The question for Nb2O5 (Cmmm) is which strain along [100] under uniaxial stress puts its volume per atom at 13.926 Å³, allowing 0.010 Å³ either way. We find out with PBE calculations in VASP. Only the settings -2.4, -1.2, 0, +1.2 and +2.4 % were available for the calculations.

At +2.4 %, the first calculation gives 14.182 Å³. The value so far is too high. Since stretching a crystal usually gives it more volume, the next setting should lie on the side that corrects this, so we try 0 %, which gives 14.048 Å³. Drawing a straight line through the last two results, we expect the target at about -2.2 %. The nearest setting we can use is -2.4 %. It gives 13.927 Å³. That is close enough to the target of 13.926 Å³, and the search stops after three runs.